### Which strain along [010] under uniaxial stress gives ZrTi2Pb3O9 (Cmm2) the mean nearest-neighbour distance we want

Take ZrTi2Pb3O9 (Cmm2). Which strain along [010] under uniaxial stress gives it a mean nearest-neighbour distance of 2.0298 Å, to within 0.0007 Å? We'll find out by running MACE-MPA-0 in MACE. The choices are 0, +1.2, +2.4 and +3.6 %. Those are the only settings we can run.

The first run is at 0 %, and it gives 2.0216 Å.

Right now we are too low. Here is the physics: stretching a crystal usually moves its atoms apart. That points to +2.4 %. The result is 2.0295 Å.

That is close enough to 2.0298 Å. The search is done after two runs.